We look for the shear strain between [001] and [110] that brings the mean nearest-neighbour distance of IrRu (P4/mmm) to 2.656 Å, within 0.001 Å, using PBEsol calculations in VASP 6.6.1. Runs are possible only at the following settings: 0, +0.75, +1.5 and +2.25 %.

A first run at +1.5 % yields 2.666 Å. The result exceeds the target. A second run, at 0 %, shows the direction and gives 2.682 Å.

Drawing a straight line through the last two results puts the target near +2.44 %. The run at +2.25 %, the nearest setting, gives 2.656 Å. This matches the target of 2.656 Å within the tolerance, so the search ends after three runs.